The task is to find the pressure that brings the density of Ti8CN3 (C222) to 5.027 g/cm³ within 0.010 g/cm³. To this end, calculations were performed with PBEsol in VASP. Calculations can be carried out only at the following settings: 0, 4, 8 and 12 GPa.

The initial run was made at 0 GPa and produced 4.831 g/cm³.

It is established that pressure raises the density. Given that the value so far is too low, the next setting to examine is 4 GPa, and its result is 4.934 g/cm³.

A straight line through the last two runs reaches the target at about 7.6 GPa. The nearest available setting is 8 GPa, which gave 5.030 g/cm³.

The search is therefore complete, having required three runs in total.